A target minimum direct gap: choosing among crystals that contain indium

To find which of 15 crystals that contain indium has a minimum direct gap of 0.510 eV, within 0.100 eV, we run SCAN calculations in VASP on one candidate at a time. The structures themselves were relaxed with LDA, not with the method used for the values. We already have the mean atomic mass for all of them, as listed below.

\begin{tabular}{lr}
\hline
candidate & mean atomic mass (u) \\
\hline
Cs2InBiF6 (Fm-3m) & 70 \\
Al3InN4 (Pm-3m) & 31 \\
In5As4P (I-4) & 90 \\
ScInO3 (R3c) & 42 \\
ScAlGaInO6 (R3) & 35 \\
Ba2InSbSe5 (Cmc2\_1) & 101 \\
ZrHfIn4Si2O14 (Cm) & 46 \\
In6As5P (P3m1) & 91 \\
AlIn3As4 (Cm) & 84 \\
AlGaInN3 (P2\_1) & 42 \\
GaIn3O6 (R3) & 51 \\
InAlSb2 (P-4m2) & 96 \\
AlGa2In2As5 (Cm) & 77 \\
AlGa2In2N5 (R3m) & 47 \\
Y2AlGa2InN6 (P1) & 45 \\
\hline
\end{tabular}

Among crystals that contain indium, a higher mean atomic mass mostly goes with a smaller minimum direct gap, according to earlier results. This helps us choose.

The first candidate is Y2AlGa2InN6, with a minimum direct gap of 2.837 eV.

To come down, we choose In5As4P, whose mean atomic mass is higher, at 90 u. Its result is 0.296 eV.

A linear estimate from the last two results points to a mean atomic mass near 86 u. The closest remaining candidate is AlIn3As4, at 84 u, which gives 0.648 eV.

After three runs, we stop. The results and the search rule point to a mean atomic mass between 84 u and 90 u for the wanted crystal. No candidate left untried has a value there. The nearest we found was 0.648 eV, for AlIn3As4.